Crystals that contain sulfur with a prescribed mean nearest-neighbour distance

Task: find, among 10 crystals that contain sulfur, a crystal whose mean nearest-neighbour distance is 1.56 Å (tolerance 0.02 Å). Method: PET-OMat-S, program: UPET, one candidate per run.

The candidates, with their known mean atomic mass:

| candidate | structure | mean atomic mass (u) |
|---|---|---|
| PtSn3Se4S4 | C2/m | 82.94 |
| Mg6TeSeS4 | P3m1 | 40.05 |
| CuSO4 | I-4 | 26.60 |
| MgCdS2 | P4/mmm | 50.21 |
| GeSb2Te2S2 | Imm2 | 90.78 |
| Al2SeS | Pmn2_1 | 41.25 |
| Mg2Zn2SeS3 | Pmm2 | 44.32 |
| Mg5ZnSe5S | Pm | 51.15 |
| NaCu4S4 | P-3m1 | 45.05 |
| Ba4Te3S | Pm-3m | 120.52 |

Within crystals that contain sulfur, earlier results show that candidates with a higher mean atomic mass mostly have a larger mean nearest-neighbour distance. The next candidate is chosen accordingly. Al2SeS is calculated first and gives 2.39 Å. Since the value exceeds the target, we move to a lower mean atomic mass and take CuSO4, whose mean atomic mass is 26.60 u. The result is 1.57 Å. The result is within the tolerance, so this is the crystal that was looked for.